**Finding the biaxial strain in the (10-10) plane that gives Al4C3 (R-3m) a chosen band gap**

At which biaxial strain in the (10-10) plane does the band gap of Al4C3 (R-3m) reach 1.94 eV, within 0.02 eV? This section answers the question with HSE06 calculations in VASP. For the structure relaxation, r2SCAN was used, which is not the method behind the values shown here. You may choose only among -3, -2, -1 and 0 %, since no other settings can be run.

The first run, at 0 %, gives 2.18 eV.

The first run used a setting at one end of the range, and its value came out too high. Only settings on one side remain, so the next run uses −1 %. It gives 2.07 eV.

A straight line through the last two runs reaches the target at about −2.2 %. The nearest available setting is −2 %, which gives 1.95 eV.

This meets the tolerance, and the search finishes.